Screening crystals of space group Immm by formation energy

The task was to find, among 12 crystals of space group Immm, one whose formation energy was −1.44 eV/atom within 0.08 eV/atom. Candidates were calculated one at a time with PBE in GPAW.

From earlier calculations, the candidates had the following values of mean nearest-neighbour distance:

| candidate | mean nearest-neighbour distance (Å) |
|---|---|
| YSc2Sb3 | 2.95 |
| ZrHfB4 | 2.06 |
| HgPb2Se3 | 2.96 |
| Na2CrO2 | 2.13 |
| Ta2VC3 | 2.18 |
| Pb3TeSe2 | 3.11 |
| AgRu3 | 2.58 |
| CoPt2Si6 | 2.37 |
| HfSi3O8 | 1.83 |
| CuAgAu2Sn2 | 2.78 |
| WSiGe2O8 | 1.88 |
| ZrSiGe2O8 | 1.87 |

The choice was guided by earlier results for crystals of space group Immm: a larger mean nearest-neighbour distance mostly went with a higher formation energy. The search began with HfSi3O8, at −2.60 eV/atom. To bring the value up, we picked CoPt2Si6, with a larger mean nearest-neighbour distance of 2.37 Å, and obtained −0.44 eV/atom. A linear estimate from the last two results gave a mean nearest-neighbour distance of about 2.12 Å. The closest remaining candidate was Na2CrO2 (2.13 Å), which gave −1.40 eV/atom. It met the target of −1.44 eV/atom, so no further crystals were examined.